Calculations with r2SCAN in VASP are used to find the share of Pt replaced by Au at which Pt (fcc) attains a bulk modulus of 241.35 GPa, to within 6.00 GPa. Runs can be carried out at 0, 25, 50, 75 and 100 %, and at no other setting.

Starting at 50 %, the calculation returns 207.04 GPa.

The result lies below the target. Since one run alone does not indicate the direction, a second run follows at 25 %, giving 239.89 GPa.

This satisfies the tolerance, which concludes the search.